We look for a crystal with a maximum zone-centre phonon frequency without LO shift of 310.9 cm⁻¹, allowing 10.0 cm⁻¹, among 13 crystals of space group Pnnm. One candidate at a time is calculated with PBEsol in VASP 6.6.1. Earlier calculations give the bulk modulus for every candidate, as listed below.

| candidate | bulk modulus (GPa) |
|---|---|
| InS | 33 |
| CoTe2 | 102 |
| RuP2 | 208 |
| AlS | 30 |
| SrCl2 | 11 |
| OsS2 | 194 |
| FeTe2 | 111 |
| OsP2 | 230 |
| CaI2 | 18 |
| RuSe2 | 150 |
| OsSe2 | 163 |
| FeP2 | 201 |
| CuSe2 | 80 |

To choose among the candidates, we use what earlier results for crystals of space group Pnnm show: a higher bulk modulus mostly comes with a higher maximum zone-centre phonon frequency without LO shift.

For CaI2, the first candidate, the calculated maximum zone-centre phonon frequency without LO shift is 194.3 cm⁻¹. The value is too low. A higher bulk modulus should help, so CuSe2 (80 GPa) is next. Its result is 261.6 cm⁻¹. A linear estimate through the last two results gives a bulk modulus of about 125 GPa. Next is FeTe2, with 111 GPa, the closest among the remaining candidates. The result is 277.6 cm⁻¹. A linear estimate from the last two results places the target near a bulk modulus of 176 GPa. The closest remaining candidate is OsSe2, at 163 GPa. It gives 308.8 cm⁻¹. This crystal is the one that was looked for, so the search ends here.